### Matching a desired minimum direct gap within crystals that contain antimony

Using SIESTA at the LDA level, we calculate the minimum direct gap of 15 crystals that contain antimony one at a time until a value of 2.04 eV, within 0.09 eV, is found. Structural relaxation was carried out beforehand at the PBE+D3(BJ) level. The candidates and their known values of the mean atomic mass are given in the following table.

| candidate | structure | mean atomic mass (u) |
|---|---|---|
| Nb2PbSb2O9 | I4/mmm | 55.8 |
| TaSbCl8 | P2/m | 58.6 |
| TaSbBr8 | P2/m | 94.2 |
| Sb2S3 | R-3m | 67.9 |
| ScSb3Te3Se3 | Cm | 103.0 |
| ScBi2SbTe6 | R3m | 135.0 |
| SbSI | Pnma | 93.6 |
| TaSbF8 | P2/m | 45.5 |
| Bi3SbTe6 | Pm | 151.4 |
| Bi5SbTe9 | Cm | 154.3 |
| Sb2Se3 | Pnma | 96.1 |
| Sb2O3 | Fdd2 | 58.3 |
| BiSbTe2S | Cm | 123.6 |
| Sc2BiSbTe2Se4 | Cm | 99.2 |
| Bi3SbTe6 | R3m | 151.4 |

Previous results for crystals that contain antimony reveal an inverse correlation: those with a higher mean atomic mass mostly exhibit a smaller minimum direct gap. This informs the order of evaluation.

For the first candidate, TaSbBr8, the calculated minimum direct gap is 0.40 eV. With the value too low, a lower mean atomic mass is sought, and TaSbF8 (45.5 u) is selected. It returns 2.51 eV. A linear estimate from the last two results suggests that the target corresponds to a mean atomic mass near 56.3 u. The nearest remaining candidate is Nb2PbSb2O9, with 55.8 u, which yields 2.03 eV. This crystal thus satisfies the target, and the search ends after three runs in total.